We want the transverse strain of Ba2HfTiO6 (Amm2) to equal -0.232 %, within 0.050 %. The setting we vary is the strain along [001] under uniaxial stress. Each run is a PW91 calculation in SIESTA. Only the following settings can be chosen for a run: -2.4, -1.2, +1.2 and +2.4 %.

Our starting point is +2.4 %. There the calculation gives -0.427 %. The current value is too low. Here the physics helps, since a crystal that is stretched in one direction usually shrinks across it. The next setting is therefore +1.2 %. It gives -0.223 %.

That is what we wanted. The target of -0.232 % is reached within the tolerance, and the search ends after two runs. We can also estimate the exact setting. Interpolating between the runs, exactly -0.232 % is reached at about +1.25 %.